The question here is which of the 9 crystals of space group C2 that contain oxygen comes to a band gap of 3.812 eV, to within 0.030 eV. Calculations are done one candidate at a time, with PBE+U in SIESTA.

Each candidate's mean atomic mass, known in advance, is as follows.

```
candidate      mean atomic mass (u)
Nb2Pb3O8                         72
Si2GeO6                          25
Ca2ZnCoSi4O12                    25
Pb3As2O8                         69
ZrSiO4                           31
TiGe2O6                          32
Ti2GeO6                          29
TiSiO4                           23
V2Pb3O8                          65
```

Earlier work on crystals of space group C2 that contain oxygen suggests that their mean atomic masses and band gaps mostly move in opposite directions, a higher mean atomic mass going with a smaller band gap. That guided the selection here.

1. Starting with Si2GeO6, the calculated band gap is 4.278 eV.
2. As the result exceeds the target, the next candidate has a higher mean atomic mass. TiGe2O6 (32 u) yields 3.707 eV.
3. On a linear estimate the target corresponds to a mean atomic mass of about 31 u. Among those left, ZrSiO4 lies closest with 31 u. Its result is 3.805 eV.

The search ends with this crystal, whose result is within the tolerance.